Finding, among films with (311) faces, a crystal that meets a required surface energy

The question here is which of 11 films with (311) faces has a surface energy of 2.938 J/m², within 0.070 J/m². The surface energy is calculated with MEAM in LAMMPS 22 Jul 2025, for one candidate at a time.

Earlier calculations provide the mean nearest-neighbour distance for every candidate, as collected below.

| candidate | crystal structure | film | mean nearest-neighbour distance (Å) |
|---|---|---|---|
| MnNi3(311) | Cu3Au type | 4.2 Å | 2.420 |
| V(311) | bcc | 5.9 Å | 2.348 |
| AlNi3(311) | Cu3Au type | 4.2 Å | 2.435 |
| Ir(311) | fcc | 13.9 Å | 2.711 |
| CoCu2(311) | fluorite | 4.9 Å | 2.344 |
| NiCu2(311) | fluorite | 11.4 Å | 2.359 |
| Co(311) | fcc | 13.8 Å | 2.451 |
| Cu3Pt(311) | Cu3Au type | 6.6 Å | 2.513 |
| Rh(311) | fcc | 9.1 Å | 2.685 |
| Fe3Pt(311) | Cu3Au type | 5.5 Å | 2.531 |
| Cu3Pd(311) | Cu3Au type | 5.5 Å | 2.492 |

The candidates are chosen with a rule drawn from earlier results for films with (311) faces, in which those with a larger mean nearest-neighbour distance have mostly shown a higher surface energy.

The first candidate is AlNi3(311), whose surface energy comes out as 2.060 J/m². Since the result falls short of the target, we turn to a larger mean nearest-neighbour distance and take Fe3Pt(311), with 2.531 Å, which gives 2.717 J/m². As the last result is too low, we move to Rh(311), whose mean nearest-neighbour distance is larger at 2.685 Å, and obtain 2.947 J/m². The value lies within the tolerance, so this is the crystal the search was meant to find.